**Which value of the strain along the line at right angles to a shortest lattice vector under uniaxial stress brings WS2 (single layer) to the wanted mean nearest-neighbour distance**

My goal was a mean nearest-neighbour distance of 2.394 Å for WS2 (single layer), within 0.001 Å, by adjusting the strain along the line at right angles to a shortest lattice vector under uniaxial stress. I did the calculations in LAMMPS 22 Jul 2025 at the Stillinger-Weber level. Of all the settings, only 0, +0.8, +1.6 and +3.2 % are open to me for runs.

I began with +3.2 %, which gave 2.400 Å. The last result was too high, and since stretching a crystal usually moves its atoms apart, +0.8 % was the sensible next setting. That run gave 2.392 Å. A linear estimate from the two latest runs gives about +1.40 %. The nearest available setting is +1.6 %, and there the result was 2.395 Å. This is close enough to 2.394 Å, and the search ended with that run.

Here is the full list of runs, in the order I ran them.

```json
[
  {"strain (%)": 3.2, "mean nearest-neighbour distance (Å)": 2.400},
  {"strain (%)": 0.8, "mean nearest-neighbour distance (Å)": 2.392},
  {"strain (%)": 1.6, "mean nearest-neighbour distance (Å)": 2.395}
]
```